The objective is a Fermi velocity of 8.230 ×10⁵ m/s for NbB2 (P6/mmm), to within 0.020 ×10⁵ m/s, by adjusting the pressure. Each run is a PBEsol calculation in FLEUR. All crystal structures had been relaxed with PBE before the present calculations were made. Only the following settings can be evaluated: 0, 2.5, 5 and 10 GPa.

The search begins at 0 GPa, which gives 8.143 ×10⁵ m/s.

With the first run at the limit of the range giving too low a value, the remaining settings all lie on one side of it. Of these, 2.5 GPa is taken next. The result is 8.224 ×10⁵ m/s.

This satisfies the tolerance, and the search is concluded.